Out of 11 crystals that contain calcium, we want the one with a Young's modulus of 128.3 GPa within 4.0 GPa. The Young's modulus comes from SevenNet-0+D3(BJ) calculations in SevenNet, done candidate by candidate. The table below lists the formation energy of each candidate, taken from earlier calculations.

```
candidate             formation energy (eV/atom)
CaInAs (P3m1)                             -0.680
CaZrI2O2 (P4mm)                           -2.610
CaMgCd2Cl8 (P2_1/m)                       -1.777
CaCdCl4 (C2/m)                            -1.927
BaSrCa2F8 (P2/m)                          -3.928
SrCaHf2O6 (P4/mmm)                        -3.426
CaHfBr6 (Pmma)                            -1.806
ThCaBr6 (Pmma)                            -2.111
Ca2NF (P-3m1)                             -2.118
Ca2NCl (P-3m1)                            -1.733
Ca12Bi2Sb3PO3 (Fmm2)                      -1.687
```

A useful guide for crystals that contain calcium: in earlier results, a higher formation energy mostly came with a lower Young's modulus. We choose candidates with this in mind.

For Ca12Bi2Sb3PO3, the first candidate, the Young's modulus is 54.9 GPa.

The result is below the target. We move to a lower formation energy and pick SrCaHf2O6 (-3.426 eV/atom), which gives 226.9 GPa.

From the two latest results, a straight line gives a formation energy of roughly -2.429 eV/atom. Among those left, CaZrI2O2 is nearest with -2.610 eV/atom, and its result is 58.0 GPa.

No crystal was found in this search. The rule we followed, read together with the values calculated so far, puts the formation energy of the wanted crystal between -3.426 eV/atom and -2.610 eV/atom. We have no untried candidate in that interval, so the search stops. Of everything computed, CaZrI2O2 came nearest, with 58.0 GPa.